We look among 10 crystals of space group I-42m that contain selenium for one whose lattice parameter c equals 11.392 Å to within 0.040 Å. Each candidate in turn receives a PET-MAD-S 1.6+D3(BJ) calculation in UPET.

The following table lists the mean atomic mass of each candidate, which is known beforehand.

| candidate | mean atomic mass (u) |
|---|---|
| CdCu2SnSe4 | 84.3 |
| Li2AgPSe4 | 58.6 |
| ZnIn2Se4 | 87.3 |
| Zn2GeSe4 | 74.2 |
| AlCd2AgSe4 | 84.4 |
| AgAu2PSe4 | 106.1 |
| CdCu2GeSe4 | 78.5 |
| Cu2AgPSe4 | 72.7 |
| Zn2InCuSe4 | 78.1 |
| CdCu2SiSe4 | 72.9 |

Earlier calculations on crystals of space group I-42m that contain selenium reveal a trend: the crystals with a higher mean atomic mass mostly show a larger lattice parameter c as well. The search follows this trend.

1. We begin with CdCu2SiSe4, which gives 10.794 Å.
2. Since the result falls short of the target, the next candidate has a higher mean atomic mass. We take ZnIn2Se4 (87.3 u) and find 11.359 Å.

The crystal therefore satisfies the condition, and the search stops here.